There are 11 crystals of three elements to choose from, and the aim is an effective hole mass of 0.22 mₑ, within 0.02 mₑ. Each candidate's effective hole mass is computed separately at the PW91 level in Quantum ESPRESSO 7.5. Previous calculations provide the band gap for all of the candidates. These values are given below.

```
candidate  structure  band gap (eV)
Ga2AsP         P-4m2           0.77
NbCu3Se4       P-43m           1.37
MgSiAs2        I-42d           1.27
Al2SbP         P-4m2           0.65
Zn3SeS2         P3m1           1.41
VCu3Se4        P-43m           0.82
BaLiBi         P-6m2           0.40
LuNbO4         P-4m2           1.82
InBN2           P3m1           0.80
ScAlN2          R-3m           0.83
MgSnAs2        I-42d           0.37
```

The choice is guided by earlier results for crystals of three elements, in which the effective hole mass is mostly larger where the band gap is larger.

The calculation for InBN2, the first candidate, yields 0.36 mₑ. Being too high, the result points towards a smaller band gap. The choice falls on Al2SbP (0.65 eV), which gives 0.23 mₑ. This is the crystal that was sought, and the search ends after two runs.